A crystal with a target density among crystals that contain tellurium

The question is which of 16 crystals that contain tellurium has a density of 4.8 g/cm³, within 0.2 g/cm³. I calculated the density one candidate at a time with revPBE in SIESTA. These are the candidates and their mean atomic mass, which I already had.

```
candidate,mean atomic mass (u)
BeTe (zinc blende),68
Zn5Te4Se (C2/m),92
ScGeSbTe4 (I-4m2),107
SnPbTeS (R3m),121
Cd6TeS5 (P3m1),80
Mg6TeS5 (P3m1),36
Mg2Zn2TeSe3 (Cm),68
Pb3TeSeS (Imm2),143
Zn3Cd2Te3Se2 (Cm),96
GeSnSb4Te8 (P2/m),121
In4TeSe2S (Cm),97
KLaTe2 (R-3m),108
Cd2Hg3Te3Se2 (Cm),137
Sn5Te4Se (C2/m),118
Cd4Pb2TeS5 (P3m1),96
KAlTeS (Pmm2),56
```

In earlier results for crystals that contain tellurium, the ones with a higher mean atomic mass mostly had a higher density, which is what I used here. I began with Pb3TeSeS. Its density comes out at 7.5 g/cm³. Since the value is too high, the next choice is Cd6TeS5, whose mean atomic mass is lower at 80 u. The result is 4.7 g/cm³. So this crystal is the answer, after two runs.